Screening sheets that contain hydrogen by electron affinity

There are 10 sheets that contain hydrogen to choose from, and the goal is an electron affinity of 0.8 eV within 0.1 eV. Candidates are calculated in turn with HSE06@PBE in GPAW. All geometries come from an earlier relaxation with r2SCAN+D3(BJ).

The table lists the band gap for each candidate, as obtained in earlier calculations.

\begin{tabular}{lrr}
\hline
candidate & form & band gap (eV) \\
\hline
AlHO2 & single layer & 5.875 \\
ZnCdH4O4 & 2 layers & 3.830 \\
MgCdH4O4 & single layer & 4.175 \\
CaH2O2 & single layer & 5.376 \\
Mg2H2O3 & single layer & 4.254 \\
SnH4N2F2 & single layer & 4.995 \\
SiH & single layer & 2.923 \\
LiHO & 3 layers & 5.528 \\
CdH2O2 & 2 layers & 3.640 \\
ZnH2O2 & 4 layers & 4.225 \\
\hline
\end{tabular}

Among sheets that contain hydrogen, a larger band gap has mostly gone with a smaller electron affinity in earlier results, so the next candidate is chosen accordingly.

1. The first candidate is CaH2O2, with an electron affinity of 1.0 eV.
2. The last result lies above the target. Going to a larger band gap, the choice is LiHO with 5.528 eV, giving 0.8 eV.

This is close enough to 0.8 eV, and the search ends here after two runs.